# Finding the biaxial strain in the (0001) plane that gives Sb2TeSeS (R3m) a set volume per atom

We sought the biaxial strain in the (0001) plane at which the volume per atom of Sb2TeSeS (R3m) reached 26.47 Å³ to within 0.02 Å³, using MACE-MPA-0+D3(BJ) calculations in MACE. The search was limited to the settings for which runs were possible, namely -0.75, 0, +0.75 and +1.5 %.

At 0 %, the first result was 26.62 Å³. The value was too high. Since stretching a crystal usually gives it more volume, the next run used -0.75 %, which gave 26.46 Å³. This was within the tolerance, and the search ended after two runs.